### Biaxial strain in the (0001) plane required for a given mean nearest-neighbour distance of WMoTe2S2 (P-6m2)

For WMoTe2S2 (P-6m2), the biaxial strain in the (0001) plane is adjusted until the calculated mean nearest-neighbour distance lies within 0.0010 Å of 2.5776 Å. All runs use r2SCAN+rVV10 in the unnamed code. Only the settings -1.6, -0.8, 0, +0.8 and +1.6 % can be computed.

The search begins at 0 %, where the value obtained is 2.5721 Å. The current result is too low, and stretching a crystal usually moves its atoms apart. The search therefore moves to +0.8 %. Result: 2.5773 Å. The deviation from 2.5776 Å is within the tolerance. The search is complete after two runs.